The task is to find the thickness of a film with (10-10) faces at which NiSe (NiAs type) has a density of states near the Fermi level of 0.625 states/eV per atom, to within 0.002 states/eV per atom. The density of states near the Fermi level is calculated with r2SCAN in VASP 6.6.1. Runs are possible at 6.3, 9.5, 12.6 and 15.8 Å and at no other setting.

A first run is made at 9.5 Å, and it gives 0.596 states/eV per atom. This is too low, and a single run does not show which way to go, so a second run is made at 12.6 Å. It gives 0.626 states/eV per atom. This meets the target of 0.625 states/eV per atom within the tolerance, and the search ends.